The task is to find, among 10 crystals that contain aluminium, a crystal with a transverse speed of sound of 2.72 km/s, within 0.10 km/s. Candidates are calculated one after another with PET-OMat-S+D3(BJ) in UPET.

The table below lists the volume per atom of every candidate, taken from earlier calculations.

| candidate | volume per atom (Å³) |
|---|---|
| Al5AsP4 (I-4) | 20.72 |
| AlGaInN3 (C2/m) | 10.15 |
| AlGa2BN4 (P-42m) | 9.64 |
| K2AlInTe4 (I-42m) | 32.30 |
| Al5Ga3Sb7As (P1) | 28.23 |
| LiAlC (half-Heusler) | 9.53 |
| AlGa2In3Sb6 (P3m1) | 31.97 |
| AlGaInAs3 (Cm) | 24.64 |
| Sr2Al3InS8 (Pm) | 23.50 |
| Al3CuP2Se2 (P-4m2) | 20.72 |

Earlier results for crystals that contain aluminium show that those with a larger volume per atom mostly have a lower transverse speed of sound. This guides the choice of the next candidate. The search opens with Al5AsP4. Its transverse speed of sound is 4.11 km/s. The value is above the target, which points to a larger volume per atom. Accordingly, Al5Ga3Sb7As (volume per atom 28.23 Å³) is calculated and gives 2.52 km/s. A linear estimate from the last two results suggests a volume per atom of about 27.29 Å³. The closest remaining candidate is AlGaInAs3, at 24.64 Å³, which yields 2.56 km/s. The value is below the target, which points to a smaller volume per atom. Accordingly, Sr2Al3InS8 (volume per atom 23.50 Å³) is calculated and gives 2.77 km/s. This agrees with the target of 2.72 km/s within the tolerance, which identifies the crystal sought after four runs.